The question is which of 9 crystals that contain aluminium has a shear modulus of 90 GPa to within 3 GPa. The shear modulus is obtained candidate by candidate from PET-OMat-S calculations in UPET. Each candidate has already had its formation energy calculated, and these earlier results are summarised below.

```
candidate      structure  formation energy (eV/atom)
Al5Cu3Ir            Imm2                     -0.2362
MnAlCo2         P4_2/mmc                     -0.3420
AlGa3Au2P6            Cm                     -0.1875
Al2GaNi2Pt          Cmmm                     -0.6003
MnAl5Co2AuPt          Pm                     -0.5294
Al6CuRuMo           I4mm                     -0.0434
V3Al2N            P4_132                     -0.6432
MgMn6Al2GaAs3      P-6m2                     -0.1943
AlIn2Sb3            P3m1                     -0.1075
```

Among crystals that contain aluminium, a higher formation energy has mostly gone together with a lower shear modulus in earlier results. This trend, which we apply only within crystals that contain aluminium, guides our choice. The first candidate is AlIn2Sb3, whose shear modulus comes out at 19 GPa. That is too low, so the next candidate should have a lower formation energy: Al2GaNi2Pt, with -0.6003 eV/atom, which gives 44 GPa. The value is too low. A lower formation energy should help, so we take V3Al2N, whose formation energy is -0.6432 eV/atom, and obtain 116 GPa. After three runs, the search stops without finding the crystal it was meant to find. The rule behind the search and the values obtained so far place the wanted formation energy between -0.6432 eV/atom and -0.6003 eV/atom, but no remaining candidate has a formation energy in that range. Of the crystals computed, V3Al2N came closest, with 116 GPa.